Searching crystals that contain arsenic for a target minimum direct gap

Which of 14 crystals that contain arsenic has a minimum direct gap of 0.234 eV, within 0.050 eV? The minimum direct gap is calculated with LDA in SIESTA, one candidate at a time. All calculations use structures previously relaxed with r2SCAN. The candidates and their known mean atomic masses:

<table>
<tr><th>candidate</th><th>structure</th><th>mean atomic mass (u)</th></tr>
<tr><td>Ga6As5P</td><td>P3m1</td><td>68.66</td></tr>
<tr><td>Al5GaAs3P3</td><td>P3m1</td><td>43.53</td></tr>
<tr><td>Al4CdAs4S</td><td>R3m</td><td>55.21</td></tr>
<tr><td>Al7Sb4As3</td><td>Cm</td><td>64.33</td></tr>
<tr><td>Al4CdAs4Se</td><td>R3m</td><td>59.90</td></tr>
<tr><td>Al2SbAs</td><td>Pmm2</td><td>62.66</td></tr>
<tr><td>CsRbAgAsCl6</td><td>F-43m</td><td>61.39</td></tr>
<tr><td>B2SbAs</td><td>Pmm2</td><td>54.58</td></tr>
<tr><td>Al4CdAs4Te</td><td>R3m</td><td>64.76</td></tr>
<tr><td>BaSrAs2O6</td><td>Cm</td><td>47.08</td></tr>
<tr><td>Al2Ga3As5</td><td>R3m</td><td>63.77</td></tr>
<tr><td>AlGa4As5</td><td>Imm2</td><td>68.05</td></tr>
<tr><td>Ga4CdAs4S</td><td>R3m</td><td>72.30</td></tr>
<tr><td>Al4Ga2Sb5As</td><td>Cm</td><td>77.59</td></tr>
</table>

Within crystals that contain arsenic, earlier results indicate that the minimum direct gap is mostly smaller where the mean atomic mass is higher. This guides which candidate comes next. First calculated is Al2Ga3As5: 0.740 eV. Above the target. Next is Ga4CdAs4S, whose mean atomic mass is higher at 72.30 u, giving 0.248 eV. This is the crystal the search was looking for.